**Candidates among crystals of space group I-4 for a required band gap**

A band gap of 4.0 eV, to within 0.2 eV, is sought among 12 crystals of space group I-4. One candidate at a time is calculated with LDA in GPAW 26.7.0. In the following table, the mean nearest-neighbour distance known from earlier calculations is shown for each candidate.

\begin{tabular}{lr}
\hline
candidate & mean nearest-neighbour distance (Å) \\
\hline
Mg2SiPbP4 & 2.35 \\
MgZnGaAgS4 & 2.32 \\
MgCdSi2P4 & 2.31 \\
ZnGa2Se4 & 2.41 \\
ZrHfGe2O8 & 1.83 \\
Al2HgS4 & 2.29 \\
AlCuHg2Se4 & 2.43 \\
TiHg2Se4 & 2.46 \\
MgCdGe2P4 & 2.37 \\
VGaAg2Te4 & 2.60 \\
SiO2 & 1.62 \\
LiGa2AgSe4 & 2.44 \\
\hline
\end{tabular}

Earlier results for crystals of space group I-4 show that a larger mean nearest-neighbour distance mostly goes with a smaller band gap. This is used to guide the choice of candidates.

The first crystal calculated is MgZnGaAgS4, with a band gap of 1.8 eV. Since the result is too low, a smaller mean nearest-neighbour distance is required. The candidate SiO2 (1.62 Å) gives 5.7 eV. A straight line through the last two results puts the target at a mean nearest-neighbour distance of about 1.93 Å. Of the candidates left, ZrHfGe2O8 comes nearest, at 1.83 Å. It gives 4.0 eV. This is the crystal that was sought, and the search ends after three runs.